Goal: find among 13 crystals that contain oxygen a crystal whose elastic constant C13 is 158.8 GPa, within 5.0 GPa. Each candidate was calculated separately with LDA in the unnamed plane-wave code. Each candidate's formation energy had been calculated earlier. These values are given below.

| candidate | formation energy (eV/atom) |
|---|---|
| Cs3TaO8 (I-42m) | -1.734 |
| LiNO3 (R-3c) | -1.345 |
| LaScAl2O6 (P4/mmm) | -3.472 |
| LaLuAl2O6 (P4/mmm) | -3.594 |
| LaNbGe2O8 (I-4m2) | -2.547 |
| ScNbSiGeO8 (I-4m2) | -2.953 |
| NaLiTaNbO6 (R3) | -2.899 |
| LaNbSi2O8 (I-4m2) | -3.143 |
| LiBiSO (P4/nmm) | -1.314 |
| CaMoO4 (I4_1/a) | -2.853 |
| CaBiAsO6 (P312) | -1.847 |
| ScAlO3 (P6_3/mmc) | -3.647 |
| Sc2CdSnO6 (P-6m2) | -2.511 |

The choice followed earlier results for crystals that contain oxygen, in which a higher formation energy was mostly accompanied by a lower elastic constant C13. We started with Sc2CdSnO6, which gave 109.9 GPa. Since the result was too low, we chose LaScAl2O6, with a lower formation energy (-3.472 eV/atom). Its result was 129.7 GPa. Too low. The next candidate, ScAlO3, had a lower formation energy of -3.647 eV/atom and came out at 157.8 GPa. This crystal met 158.8 GPa, which ended the search after three runs.